## NbReSi4 (C2/m): finding the biaxial strain in the (001) plane that gives a chosen density

For NbReSi4 (C2/m), the density depends on the biaxial strain in the (001) plane. Runs with PET-OMAD-S in UPET 0.3.1 are used to find where it equals 7.99 g/cm³, within 0.01 g/cm³. Runs are possible at 0, +0.8, +1.6 and +2.4 % and at no other setting.

At +1.6 %, the calculation yields 7.82 g/cm³.
At this stage the value is too low. Because stretching a crystal usually lowers its density, the search moves to +0.8 %. The result is 7.91 g/cm³.
A straight line through the last two runs reaches the target at about +0.09 %. The nearest available setting is 0 %, and it gives 7.99 g/cm³.
The result falls within the tolerance around the target. The search is complete after three runs.